Searching among crystals of space group Cmm2 for a set value of mean nearest-neighbour distance

We look for a crystal among 11 crystals of space group Cmm2 whose mean nearest-neighbour distance is 2.5409 Å, to within 0.0300 Å. Each candidate is calculated in turn, using PET-MAD-S 1.6 in UPET.

Below, the candidates are listed with their known mean atomic mass.

```
candidate	mean atomic mass (u)
HfGe2SnO8	47.54
TaSi3Ge2C2	54.31
ZnCd3Te2S2	90.24
Sc3Al3Ga2P8	37.69
HfSiGe2O8	39.99
NaYAu5Ir5	171.49
TaCu3Se2S2	74.21
NaYCu5Ir5	115.89
NaYAg5Ir5	134.36
AlIn3As2N2	68.66
Si2GeSnO8	31.29
```

Within crystals of space group Cmm2, the mean atomic masses and mean nearest-neighbour distances from earlier results mostly rise together. A higher mean atomic mass thus points to a larger mean nearest-neighbour distance. This guides which candidate is tried next.

First, AlIn3As2N2 is calculated. The result is 2.1892 Å. Too low, so we move to a higher mean atomic mass. The candidate is NaYCu5Ir5, at 115.89 u. The calculation yields 2.5386 Å. This is the crystal that was looked for. No further candidates need to be checked.